At what strain along [1-100] under uniaxial stress does the band gap of AlN (wurtzite) reach 5.570 eV within 0.006 eV? Runs with G0W0@PBE in ABINIT 10.8.3 settle this. Before these calculations, the geometries were relaxed with PBEsol. Calculations are available only at -0.5, 0, +0.5 and +1 %, so the answer must be chosen from these settings.

At 0 %, the starting point, the result is 5.651 eV. The value is above the target. As a single point gives no direction, the next run is at −0.5 %, which yields 5.690 eV. A linear estimate places the target at about +1.04 %. At +1 %, the nearest available setting, the result is 5.568 eV. The result is within the tolerance, which ends the search after three runs.

All runs discussed so far are collected in the following table in chronological order.

```json
[
  {"strain (%)": 0, "band gap (eV)": 5.651},
  {"strain (%)": -0.5, "band gap (eV)": 5.690},
  {"strain (%)": 1, "band gap (eV)": 5.568}
]
```